### Ca2SnO4 (Pbam): thickness of a film with (100) faces required for a target mean nearest-neighbour distance

For Ca2SnO4 (Pbam), the thickness of a film with (100) faces giving a mean nearest-neighbour distance of 2.100 Å within 0.001 Å is sought by calculation (HSE06, the unnamed code). Available settings for the runs: 5.7, 8.6, 11.5 and 14.3 Å. No other values can be run.

Starting at 8.6 Å, the result is 2.118 Å.

The value is above the target, and the direction is not yet known. Second run at 11.5 Å gives 2.124 Å.

Wrong direction. Run at 5.7 Å, on the other side, gives 2.100 Å.

The target was 2.100 Å, and this result is within tolerance. Done.